The aim is to find, among 15 crystals of space group Pnma, one with a mean nearest-neighbour distance of 2.602 Å (tolerance 0.050 Å). Candidates are calculated one by one using PET-OMat-S in UPET 0.3.1.

The table below gives the known mean atomic mass for every candidate.

| candidate | mean atomic mass (u) |
|---|---|
| CoWP | 91 |
| YNiO3 | 39 |
| BaCeO3 | 65 |
| YNi | 74 |
| PbSnS3 | 84 |
| PtSi | 112 |
| CrP | 41 |
| CoNiSi | 49 |
| Co2As | 64 |
| MnSeO3 | 36 |
| ZnSnO3 | 46 |
| PdSi | 67 |
| CaCo2O4 | 32 |
| CsPbBr3 | 116 |
| KNaTe | 63 |

Earlier work on crystals of space group Pnma suggests that their mean atomic masses and mean nearest-neighbour distances mostly rise together, a higher mean atomic mass going with a larger mean nearest-neighbour distance. That guided the selection here.

1. Co2As is calculated first and gives 2.312 Å.
2. Too low. Moving to a higher mean atomic mass, the search takes PbSnS3, at 84 u, which returns 2.601 Å.

Target reached: PbSnS3 gives 2.601 Å, after two runs in total.